This section determines the strain along [001] under uniaxial stress at which MgTa2O6 (P4_2/mnm) has a density of 7.858 g/cm³, to within 0.005 g/cm³, using PBEsol calculations in VASP. I could run the calculations only at the following settings: -1.6, -0.8, 0, +0.8 and +1.6 %.

At 0 %, the first calculation yielded 7.802 g/cm³.

It is known that stretching a crystal usually lowers its density. Because the current value was too low, this pointed to -0.8 % as the next setting, and the run there gave 7.828 g/cm³.

A straight line through the last two runs reaches the target at about -1.72 %. The nearest available setting is -1.6 %, and it gave 7.855 g/cm³.

This falls within the tolerance, and the search was complete.